Calculations with SevenNet-l3i5 (SevenNet) were used to establish which pressure brings the lattice parameter c of InCuSe2 (I-42d) to 11.798 Å, with a tolerance of 0.006 Å. Only the settings 0, 0.5, 1 and 2 GPa were accessible in the calculations.

The first run, at 0 GPa, gives 11.834 Å. Given that pressure usually shortens the lattice parameters, and that the value so far is too high, the next setting is 1 GPa. It gives 11.771 Å. From a straight line through the two most recent results, the target should be met at roughly 0.57 GPa. At 0.5 GPa, the nearest available setting, the result is 11.802 Å. That is close enough to 11.798 Å, and the search concludes after three runs.